## Searching among films that contain sulfur for a target surface energy

Here we search 13 films that contain sulfur for a surface energy of 0.800 J/m² within 0.010 J/m². We run Stillinger-Weber calculations in LAMMPS, one candidate after the other. Before starting, it helps to look at what is already known. The mean nearest-neighbour distance of each candidate has been calculated before and is given below.

```
candidate           crystal structure    film  mean nearest-neighbour distance (Å)
Zn2SeS(010)                    Pmc2_1   6.8 Å                                2.385
ZnHg2SeS2(11-20)                 P3m1   8.3 Å                                2.468
Zn2CdSe2S(010)                     Cm   8.1 Å                                2.424
ZnCd2SeS2(010)                   Imm2  12.2 Å                                2.438
Zn5SeS4(010)                       Cm   7.7 Å                                2.357
Cd3Hg2Se2S3(11-20)                R3m   8.6 Å                                2.548
Cd5Se2S3(010)                      Cm   8.4 Å                                2.544
Zn3CdSe2S2(11-20)                P3m1  10.0 Å                                2.409
Zn3Se2S(100)                   Cmc2_1  11.7 Å                                2.392
Zn6TeSe3S2(100)                    C2  17.9 Å                                2.414
Cd3Hg2SeS4(11-20)                 R3m   8.5 Å                                2.536
Zn4Se3S(11-20)                    R3m   9.8 Å                                2.415
Cd2SeS(010)                    Pmc2_1  21.9 Å                                2.552
```

We can use what is known about films that contain sulfur. In earlier results, those with a larger mean nearest-neighbour distance mostly had a lower surface energy, and we choose the next candidate accordingly.

The first candidate is Cd5Se2S3(010), and its surface energy comes out as 0.855 J/m². Too high. We therefore choose Cd2SeS(010), with a larger mean nearest-neighbour distance of 2.552 Å, and obtain 0.700 J/m². We fell short, so next comes Cd3Hg2Se2S3(11-20), whose mean nearest-neighbour distance of 2.548 Å is smaller. Its result is 0.748 J/m². After three runs, the search ends without a match. The results so far, together with the rule that guided the search, place the wanted crystal at a mean nearest-neighbour distance between 2.544 Å and 2.548 Å, but none of the untried candidates falls in that range. The closest result was that of Cd3Hg2Se2S3(11-20), at 0.748 J/m².